**Screening crystals that contain aluminium by formation energy**

I look among 11 crystals that contain aluminium for one with a formation energy of −0.6332 eV/atom within 0.0500 eV/atom, calculating each candidate in turn with LDA in Quantum ESPRESSO.

The table gives the volume per atom of each candidate, taken from earlier calculations.

| candidate | structure | volume per atom (Å³) |
|---|---|---|
| AlCuWMo | F-43m | 14.084 |
| AlAs | zinc blende | 22.377 |
| YSc2AlN4 | P2/m | 11.123 |
| Al3B3P2N4 | Cm | 11.763 |
| Al2CoRu | P2_1 | 12.488 |
| AlGa3SbP3 | Pmm2 | 21.508 |
| Sc2AlInN4 | R-3m | 10.524 |
| GaAlN2 | P-6m2 | 10.165 |
| LaAl2 | cubic Laves | 21.279 |
| TaAlCo2 | P4/mmm | 12.101 |
| Al3AsP2 | I-4m2 | 20.787 |

I chose candidates with this in mind: among crystals that contain aluminium, earlier results show that the formation energy is mostly higher where the volume per atom is larger.

The first candidate is LaAl2, with a formation energy of −0.5112 eV/atom. Too high, so next comes Al3AsP2 with a smaller volume per atom of 20.787 Å³, giving −0.5532 eV/atom. Since the value is above the target, I choose AlCuWMo, whose volume per atom is smaller at 14.084 Å³. Its result is 0.1734 eV/atom. Contrary to the rule of thumb, AlCuWMo took the value further from the target. The volume per atom clearly does not decide everything, and I go on. To bring the value down, I pick GaAlN2, with a smaller volume per atom (10.165 Å³), and get −1.1018 eV/atom. Drawing a straight line through the last two results, I expect the target at a volume per atom of about 11.605 Å³. Al3B3P2N4, with 11.763 Å³, is nearest and gives −0.6471 eV/atom. With this result, the search is complete. This is the crystal I was after.